Calculations with MACE-MPA-0, run in MACE 0.3.16, are used to find the biaxial strain in the (111) plane that gives MnIrSb (half-Heusler) a density of 10.47 g/cm³ within 0.01 g/cm³. Only the settings 0, +0.75, +1.5 and +2.25 % are available for runs.

The search begins at 0 %, with a result of 10.74 g/cm³. It is known that stretching a crystal usually lowers its density. With the current value too high, this points to +0.75 % as the next setting, which gives 10.65 g/cm³. Drawing a straight line through the last two results places the target at about +2.25 %. The run is made at +2.25 %, the nearest setting, and gives 10.47 g/cm³. The result lies within the tolerance of the target value, so the search is complete after three runs.